**Search for the pressure that gives MgHgH3F (Amm2) the wanted density**

Using the unnamed code with PBE, a series of runs for MgHgH3F (Amm2) was made to locate the pressure that gives a density of 6.0 g/cm³ to within 0.1 g/cm³. Only the settings 0, 2, 4 and 8 GPa were accessible in the calculations.

Starting at 0 GPa, the calculation yields 5.4 g/cm³. Because pressure raises the density, a result that is too low points to 4 GPa as the next setting. That run gives 6.0 g/cm³. Since this is within the tolerance, no further runs are needed, and the search is complete after two runs.